This search targets a density of 2.423 g/cm³, within 0.020 g/cm³, for Li2O (antifluorite), varying the share of Li replaced by Na. All runs use PBEsol in VASP. Calculations are available only at the following settings: 0, 37.5, 50, 75 and 100 %.

The search starts at 37.5 %, with a result of 2.203 g/cm³. Too low so far. The direction cannot be inferred from a single run, so the next run is at 75 %, with a result of 2.328 g/cm³. The last change moved toward the target but fell short, so the next run is at 100 %, further in the same direction. It gives 2.435 g/cm³. This lies within the tolerance of the target value, and the search ends here. An interpolation between runs places exactly 2.423 g/cm³ at about 97.2 %.